# Selection from crystals that contain cadmium by formation energy

For 11 crystals that contain cadmium, the aim was to find one with a formation energy of −0.48 eV/atom, within 0.04 eV/atom. The formation energy was obtained one candidate at a time, with r2SCAN+rVV10 in VASP. From earlier calculations, the following values of volume per atom are available for the candidates:

| candidate | volume per atom (Å³) |
|---|---|
| Cd3GeO4 (Cm) | 13.63 |
| CdGeO2 (P4/nmm) | 14.28 |
| CdGeO2 (P4mm) | 13.74 |
| CdS (rock salt) | 20.13 |
| Cd2TeSe (P4/mmm) | 25.31 |
| ZnCdCuO3 (P4mm) | 12.56 |
| MgCdGe2O4 (P4mm) | 13.21 |
| KCdF3 (cubic perovskite) | 16.80 |
| CdPbSe2 (P4mm) | 27.80 |
| CdSnSe2 (P-6m2) | 34.04 |
| CdHgBr4 (P-4m2) | 32.69 |

In the search, use was made of earlier results for crystals that contain cadmium, which show that a higher formation energy is mostly found together with a larger volume per atom.

The search was started with MgCdGe2O4, which gave −1.42 eV/atom. Too low, so the search moved to a larger volume per atom, choosing Cd2TeSe at 25.31 Å³. It gave −0.48 eV/atom. This agrees with the target of −0.48 eV/atom within the tolerance, and the search was concluded with this crystal. In total, two runs were made.